Search across 14 films with (001) faces. Target net spin moment per atom: 0.5 μB ± 0.1 μB. Each candidate is run with AM05 in SIESTA. Structures were relaxed beforehand with PBEsol.

Density of states near the Fermi level of the candidates, from earlier calculations:

\begin{tabular}{lrrr}
\hline
candidate & crystal structure & film & DOS within 0.2 eV of the Fermi level (states/eV per atom) \\
\hline
MnCo(001) & – & 8 Å, Mn at the surface & 1.968 \\
Sr2VO4(001) & I4/mmm & 6.3 Å & 0.385 \\
TiWMoSi6(001) & – & 10 Å, Ti at the surface & 0.575 \\
FeCo(001) & – & 8 Å, Fe at the surface & 1.407 \\
CoPt(001) & Pmma & 13.7 Å & 1.188 \\
Fe(001) & bcc & 9.8 Å & 1.178 \\
MnAs(001) & Pnma & 11.9 Å & 0.731 \\
GaMo4S8(001) & F-43m & 9.7 Å & 0.457 \\
CoRu(001) & – & 8 Å, Ru at the surface & 1.729 \\
FeCo3(001) & C2/c & 6.1 Å & 1.015 \\
VPt4Si2Ge(001) & – & 7 Å, V at the surface & 0.647 \\
TiAu2(001) & I4/mmm & 8.5 Å & 1.187 \\
Al3Fe4(001) & – & 10 Å, Al at the surface & 0.760 \\
TiCr2S4(001) & C2/m & 10.6 Å & 0.715 \\
\hline
\end{tabular}

Earlier results for films with (001) faces show that a higher density of states near the Fermi level mostly comes with a larger net spin moment per atom. This guides the choice of candidate.

1. The first crystal calculated is Sr2VO4(001), with a net spin moment per atom of 0.1 μB.
2. This lies below the target. A crystal with a higher density of states near the Fermi level is tried next: VPt4Si2Ge(001), at 0.647 states/eV per atom. The result is 0.3 μB.
3. Straight-line estimate for density of states near the Fermi level: 0.909 states/eV per atom. Of the remaining crystals, FeCo3(001) (1.015 states/eV per atom) comes closest. Result 1.9 μB.
4. From a linear estimate, the target lies at a density of states near the Fermi level of about 0.693 states/eV per atom. TiCr2S4(001) has 0.715 states/eV per atom and yields 0.4 μB.

Result for TiCr2S4(001), 0.4 μB, satisfies the target of 0.5 μB after four runs.